The question here is which pressure gives Re3B (Cmcm) a lattice parameter c of 7.268 Å, within 0.003 Å. I calculated it with r2SCAN in the unnamed code. The only settings available for runs are 0, 3, 6 and 9 GPa.

At 0 GPa the result is 7.286 Å.

The result so far is too high. Since pressure usually shortens the lattice parameters, I moved to 3 GPa, which gives 7.266 Å.

The target of 7.268 Å is met within the tolerance, and the search stops.